Adjusting biaxial strain in the (001) plane to reach a target static permittivity in LiF (rock salt)

For LiF (rock salt), the biaxial strain in the (001) plane is varied until the static permittivity comes to 11.16 within 0.05, with each run calculated by PBE in Quantum ESPRESSO. For now, the runs are limited to the settings -0.5, 0, +0.5 and +1 %.

The search begins at -0.5 %, which gives 10.57. Too low at the extreme setting means the remaining settings are all on one side. The next run uses +0.5 % and returns 11.13. This lies within the tolerance, so the search ends here.